Among 9 crystals of the Cu3Au type that contain rhodium, one with a mean nearest-neighbour distance of 2.559 Å is wanted, to within 0.010 Å. The mean nearest-neighbour distance is obtained for each candidate in turn with SevenNet-0, using SevenNet 0.13.0.

The search is guided by the mean atomic mass, known for all candidates and given below.

| candidate | mean atomic mass (u) |
|---|---|
| CrRh3 | 90 |
| Ni3Rh | 70 |
| ZrRh3 | 100 |
| NiRh3 | 92 |
| TaRh3 | 122 |
| CoRh3 | 92 |
| Co3Rh | 70 |
| VRh3 | 90 |
| HfRh3 | 122 |

In earlier results for crystals of the Cu3Au type that contain rhodium, a larger mean nearest-neighbour distance was mostly found where the mean atomic mass was higher. This relation, limited to crystals of the Cu3Au type that contain rhodium, is used to select candidates. Beginning with CrRh3, the result is 2.694 Å. The value is too high. A crystal with a lower mean atomic mass is taken next, Ni3Rh (70 u), and gives 2.555 Å. The search therefore ends here, after two runs, with this crystal as the answer.